# The volume per atom of Ga2In3As2P3 (Cm) as a function of share of In replaced by Al

At which share of In replaced by Al does the volume per atom of Ga2In3As2P3 (Cm) reach 23.069 Å³, within 0.200 Å³? This is answered by calculations with PET-OMat-S in UPET. Calculations are available only at the following settings: 0, 33.3, 66.7 and 100 %.

We begin at 33.3 %, which yields 24.046 Å³.

The target is lower than this. A second run, at 0 %, is needed to see in which direction to proceed, and it gives 25.236 Å³.

From a linear estimate based on the last two runs, the target should be reached at roughly 61 %. The nearest available setting is 66.7 %, so the next run is made there. It gives 22.939 Å³.

This is within the tolerance, so the search ends.

The table that follows summarizes every run above, ordered as performed.

```
share replaced (%)  volume per atom (Å³)
33.3                              24.046
0                                 25.236
66.7                              22.939
```